For SnS2 (P6_3mc), we search for the number of layers that yields an electron affinity of 5.14 eV, allowing a deviation of 0.01 eV. Each trial is a calculation with PBE+D3 in GPAW 26.7.0. It should be kept in mind that the geometries come from a prior relaxation with r2SCAN+D3(BJ). Runs can be made at 1, 2, 3 and 4 layers, but not at values in between or beyond these.

A first calculation at 2 layers returns 5.21 eV. So far the value is above the target. To learn which way to go, we make a second run at 4 layers, and it returns 5.28 eV. Turning back to the other side follows from the last step having gone the wrong way. At 1 layer the result is 5.14 eV. With this result inside the tolerance, the search stops, having taken three runs in total.